The question here is at which biaxial strain in the (100) plane the mean nearest-neighbour distance of Ta2MoO8 (Cmm2) reaches 1.886 Å, within 0.001 Å. We answer it with SevenNet-l3i5 calculations in SevenNet 0.13.0. Keep in mind that calculations can be run only at 0, +0.8, +1.6 and +2.4 %, so the answer has to be one of these settings.

The search begins at 0 %, with a result of 1.891 Å. Because the first run already sat at the end of the range and came out too high, every remaining setting lies on one side of it. We therefore continued with +0.8 % and obtained 1.886 Å. That is close enough to the target of 1.886 Å, and the search stops after two runs.